**Searching crystals that contain gallium for a given band gap**

We look among 12 crystals that contain gallium for one whose band gap is 1.980 eV, to within 0.100 eV. Each candidate is calculated separately with B1WC in VASP. Before these calculations, the structures had been relaxed with HSE06. Known beforehand, the mean atomic mass of the candidates:

| candidate | mean atomic mass (u) |
|---|---|
| Al3GaCd4As4S4 (R3m) | 64 |
| GaCuS2 (R-3m) | 49 |
| GaInAsP (Pmm2) | 73 |
| AlGaCd2As2S2 (Pm) | 67 |
| LiGaS2 (I-42d) | 35 |
| AlGa3Cd4As4S4 (R3m) | 70 |
| GaCdAsS (R3m) | 72 |
| GaCuTe2 (I-42d) | 97 |
| AgGaS2 (I-42d) | 60 |
| ZnGa2O4 (spinel) | 38 |
| GaCuS2 (I-42d) | 49 |
| GaBN2 (P-4m2) | 27 |

In earlier results for crystals that contain gallium, mean atomic mass and band gap mostly move in opposite directions: a higher mean atomic mass, a smaller band gap. That tells us where to look. We start with AgGaS2, which gives 2.101 eV. The result is above the target, so we move to a higher mean atomic mass. AlGaCd2As2S2 has 67 u and gives 1.724 eV. The last two results, on a straight line, point to a mean atomic mass of about 62 u. Al3GaCd4As4S4 is closest with 64 u and gives 1.903 eV. That fits, so the search stops with this crystal after three runs.